## A search for a wanted maximum zone-centre phonon frequency without LO shift among crystals that contain potassium

The task is to find, among 11 crystals that contain potassium, a crystal with a maximum zone-centre phonon frequency without LO shift of 222 cm⁻¹. The tolerance is 20 cm⁻¹. The calculations use PBEsol in SIESTA, one candidate at a time. The mean nearest-neighbour distance of every candidate is known from earlier calculations. It is shown below.

| candidate | mean nearest-neighbour distance (Å) |
|---|---|
| KCdI3 (cubic perovskite) | 3.1953 |
| KAl2Ga (F-43m) | 3.0288 |
| K2TiBr2Cl4 (Imm2) | 2.6148 |
| KGaHg2 (F-43m) | 3.1176 |
| KF (rock salt) | 2.6556 |
| KNaTaNbO6 (Pmmm) | 2.1453 |
| KZn2Al2 (I4/mmm) | 2.7640 |
| K4CdP2 (R-3m) | 2.8948 |
| K2PdF6 (Fm-3m) | 2.1372 |
| KInF4 (I-4m2) | 2.1224 |
| K2CdPbCl6 (P4/mmm) | 2.8047 |

Earlier results for crystals that contain potassium show a pattern. Those with a larger mean nearest-neighbour distance mostly have a lower maximum zone-centre phonon frequency without LO shift. This guides our choice among them.

K4CdP2 is the first candidate. It gives a maximum zone-centre phonon frequency without LO shift of 349 cm⁻¹. Since the result is too high, the next candidate has a larger mean nearest-neighbour distance. It is KGaHg2, whose mean nearest-neighbour distance is 3.1176 Å. The calculation gives 185 cm⁻¹. The last two results define a straight line. That line reaches the target at a mean nearest-neighbour distance of about 3.0673 Å. Of the candidates left, KAl2Ga is nearest (3.0288 Å). It yields 232 cm⁻¹. This value is close enough to 222 cm⁻¹. The search is complete after three runs.